This section determines the pressure at which Al2Ga2InSb5 (Imm2) has a mean nearest-neighbour distance of 2.651 Å, within 0.004 Å, using PBE+D3(BJ) in CP2K. For this search, the permitted settings are 0, 2, 4 and 6 GPa and no others.

The search begins at 0 GPa, which gives 2.687 Å.

So far the value is too high. Since pressure usually brings the atoms closer together, the next setting lies on the side that corrects this, and 2 GPa gives 2.653 Å. With this, the search is complete after two runs.